Finding a crystal with a set density of states near the Fermi level among films with (001) faces that contain nickel

Which of 16 films with (001) faces that contain nickel has a density of states near the Fermi level of 1.314 states/eV per atom, within 0.040 states/eV per atom? The density of states near the Fermi level is calculated with PBEsol in Quantum ESPRESSO, one candidate at a time.

For every candidate, the mean nearest-neighbour distance is already available from previous calculations and is listed below.

| candidate | crystal structure | film | mean nearest-neighbour distance (Å) |
|---|---|---|---|
| VNiPt(001) | – | 8 Å, Pt at the surface | 2.445 |
| Co2NiCu2(001) | Immm | 6.2 Å | 2.394 |
| Co3Ni2(001) | C2/m | 7.7 Å | 2.380 |
| Fe2CoNi(001) | Cmcm | 4.0 Å | 2.339 |
| NiAu(001) | C2/m | 4.3 Å | 2.505 |
| NiPdSi2(001) | P2_1/m | 5.8 Å | 2.299 |
| CoNi2Si6(001) | Immm | 5.7 Å | 2.297 |
| Al2CoNi(001) | P2_1 | 4.6 Å | 2.340 |
| Ni2Cu3(001) | C2/m | 7.9 Å | 2.408 |
| LaNiSi2(001) | Cmcm | 4.1 Å | 2.466 |
| TaNiB2(001) | Pnma | 8.1 Å | 1.975 |
| CoNiCu(001) | – | 11 Å, Ni at the surface | 2.402 |
| FeNi(001) | – | 9 Å, Fe at the surface | 2.427 |
| NiAs2(001) | Pnnm | 8.8 Å | 2.277 |
| LaMg2Ni(001) | Cmcm | 12.4 Å | 2.735 |
| Ni4Mo(001) | I4/m | 5.3 Å | 2.413 |

The mean nearest-neighbour distance serves as a guide here, since earlier results for films with (001) faces that contain nickel show that a larger mean nearest-neighbour distance mostly comes with a higher density of states near the Fermi level.

We start with Co2NiCu2(001) and obtain 1.482 states/eV per atom.

The value exceeds the target, so the next candidate has a smaller mean nearest-neighbour distance. Fe2CoNi(001), at 2.339 Å, gives 0.822 states/eV per atom.

A straight line through the last two results puts the target at a mean nearest-neighbour distance of about 2.380 Å. Nearest among the rest is Co3Ni2(001) (2.380 Å), which gives 1.299 states/eV per atom.

This crystal matches the target value 1.314 states/eV per atom, so the search stops after three runs.